For Ba2TiSnO6 (Pmm2), we search for the biaxial strain in the (001) plane that gives a band gap of 1.83 eV within 0.03 eV. The calculations use PBE in VASP 6.6.1. Only the settings -2, -1, 0, +1 and +2 % are open to calculation.

The search begins at 0 %, where the result is 1.78 eV. This lies below the target, and a single run does not show which way to go, so we make a second run at +1 %, which gives 1.65 eV. The direction is wrong. At −2 %, on the opposite side, the result is 2.03 eV. The target falls between the results for −2 % and 0 %. We calculate at −1 %, which lies in that interval, and obtain 1.91 eV. Since −1 % and 0 % are adjacent settings whose results lie on either side of 1.83 eV, and neither lies within the tolerance, the search stops here. It reports 0 % as the closest, with 1.78 eV, and estimates from a straight line that the target corresponds to about −0.4 %.